I now ask what biaxial strain in the (0001) plane brings the strain normal to the plane of NbN (NiAs type) to −0.47 %, allowing a tolerance of 0.10 %. To find out, I carried out a series of PBEsol calculations in the unnamed code. Calculations are available only at the following settings: -2, -1, +1 and +2 %.

The run at −2 %, with which I began, gives 1.08 %.

The search has so far produced a value that is too high. As a crystal that is stretched in a plane usually gets thinner across it, the setting to try next is −1 %. Its result is 0.53 %.

Drawing a straight line through the two most recent points, I expect the target at about +0.8 %. The nearest setting I can use is +1 %, giving −0.52 %.

This meets the target of −0.47 % within the tolerance, which concludes the search.